**Search over strain along [1-100] under uniaxial stress for a target mean nearest-neighbour distance of SiSnC2 (P3m1)**

This search looks for the strain along [1-100] under uniaxial stress that gives SiSnC2 (P3m1) a mean nearest-neighbour distance of 1.960 Å ± 0.001 Å. The runs are made with PET-MAD-S 1.6 in UPET. Runs are possible only at -3, -1.5, 0, +1.5 and +3 %.

A first calculation at −3 % yields 1.953 Å. So far the value is too low. It is known that stretching a crystal usually moves its atoms apart. This points to 0 % as the next setting. The result is 1.966 Å. By a straight line through the last two results, the target lies at about −1.4 %. The nearest setting available is −1.5 %. There the result is 1.960 Å. This matches the target of 1.960 Å within the tolerance. The search stops here.